The question was which of 15 crystals that contain aluminium would reach a band gap of 2.36 eV, to within 0.20 eV. To answer it, the band gap was calculated for one candidate after another with r2SCANh, using VASP. Before these calculations, all structures had been relaxed with r2SCAN. Before the search began, the mean atomic mass of each candidate was known. It is given below.

| candidate | mean atomic mass (u) |
|---|---|
| LaAl2BiO6 (P-3m1) | 49.8 |
| Sc2Al3B3N8 (Pm) | 19.7 |
| GaAlAs2 (I-42d) | 61.6 |
| Al2Ru (Fddd) | 51.7 |
| LaLuAl2O6 (P-3m1) | 46.4 |
| AlIn5As3P3 (P3m1) | 76.6 |
| ScAlN2 (P3m1) | 25.0 |
| AlN (wurtzite) | 20.5 |
| AlGa5Sb2As4 (P1) | 76.6 |
| AlGa2In2As4P (Cm) | 72.7 |
| AlGa3InAs4P (Cm) | 68.2 |
| Al3BP2N2 (P-4m2) | 22.7 |
| Sc2AlN3 (Immm) | 26.5 |
| AlBN2 (P3m1) | 16.5 |
| GaAlN2 (P3m1) | 31.2 |

Among crystals that contain aluminium, a higher mean atomic mass had mostly come with a smaller band gap in earlier results, so this trend was followed when picking candidates. First, AlGa2In2As4P was calculated, giving a band gap of 1.35 eV. Since the result was below the target, I moved to a lower mean atomic mass and took GaAlAs2 (61.6 u). This gave 2.23 eV. This was the crystal that was being looked for, so the search ended.